The question is which of 10 crystals of space group F-43m that contain oxygen reaches a lattice parameter a of 7.894 Å, within 0.020 Å. Candidates are calculated one after another using PET-OMat-S+D3(BJ) in UPET. Each candidate is listed with its mean atomic mass, which is already known.

```
candidate   mean atomic mass (u)
KSrHfBiO6                   61.0
NaLaMgMoO6                  37.8
CsClO4                      38.7
KLaMgMoO6                   39.4
RbClO4                      30.8
BaSrMnWO6                   56.0
MgZnIn4O8                   48.4
BeMoO4                      28.2
BeWO4                       42.8
RbLaMgMoO6                  44.1
```

Earlier results for crystals of space group F-43m that contain oxygen show that those with a higher mean atomic mass mostly have a larger lattice parameter a. This guides the choice.

RbLaMgMoO6 is calculated first and gives 7.952 Å. Since the value is too high, BeWO4 is tried next for its lower mean atomic mass of 42.8 u. It gives 7.897 Å. This is the crystal sought, and the search ends.